Here, 15 films that contain phosphorus are candidates for a work function of 4.69 eV, with a tolerance of 0.07 eV. Their work functions are calculated singly with PBEsol, run in the unnamed code, until one fits. Earlier calculations provide the mean nearest-neighbour distance of each candidate, as listed below.

```
candidate,crystal structure,film,mean nearest-neighbour distance (Å)
MnP(100),Pnma,7.7 Å,2.26
NaMnP(100),P4/nmm,5.6 Å,2.48
LuNi4P2(001),P4_2/mnm,5.3 Å,2.28
Ni5As2P8(001),–,"14 Å, As at the surface",2.20
Ge2As3P5(11-20),–,"9 Å, Ge at the surface",2.39
VP(10-10),NiAs type,13.4 Å,2.34
YRu2P2(100),I4/mmm,10.0 Å,2.43
Ta2BP(11-20),R-3m,6.7 Å,2.26
Ga5Bi3P2(110),–,"11 Å, P at the surface",2.54
Li2AuP(0001),P6_3/mmc,11.6 Å,2.50
La5As4P(010),Immm,6.1 Å,2.93
FeP(100),Pnma,5.1 Å,2.22
Ni6Ge2P(10-10),P-62m,15.9 Å,2.27
NbPSe(100),Immm,6.9 Å,2.44
MgNi2P(100),Pnma,12.8 Å,2.30
```

The choice of candidates is guided by a trend seen in earlier results for films that contain phosphorus, in which a larger mean nearest-neighbour distance is mostly accompanied by a smaller work function.

The search starts with NaMnP(100), which gives 3.20 eV. The result falls short of the target, and the search turns to a smaller mean nearest-neighbour distance. The choice is FeP(100), at 2.22 Å, which yields 5.10 eV. Linear estimation gives a mean nearest-neighbour distance of about 2.28 Å for the target. Among the candidates left, LuNi4P2(001) lies nearest at 2.28 Å, and its result is 4.30 eV. The last result lies below the target, which points to a crystal with a smaller mean nearest-neighbour distance. MnP(100), at 2.26 Å, produces 4.90 eV. The last result lies above the target, which points to a crystal with a larger mean nearest-neighbour distance. Ni6Ge2P(10-10), at 2.27 Å, produces 4.86 eV. No crystal emerged from this search. According to the results and the rule that steered it, the crystal in question ought to have a mean nearest-neighbour distance of between 2.27 Å and 2.28 Å, but none of the candidates still untried lies there. The nearest value, 4.86 eV, belonged to Ni6Ge2P(10-10).